Here is how I looked for the biaxial strain in the (001) plane that brings the density of BeGa2O4 (P2_1/m) to 4.363 g/cm³, within 0.007 g/cm³. All runs used WC in SIESTA. For the setting itself, the options are limited to 0, +1.2, +2.4 and +3.6 %.

The run at 0 % came first, with 4.410 g/cm³. With the current value too high, and given that stretching a crystal usually lowers its density, the sensible next step was +2.4 %. It produced 4.318 g/cm³. Drawing a straight line through the last two results puts the target near +1.2 %, so I went to the closest setting, +1.2 %, and got 4.361 g/cm³. This lands close enough to the target of 4.363 g/cm³, and the search ended after three runs.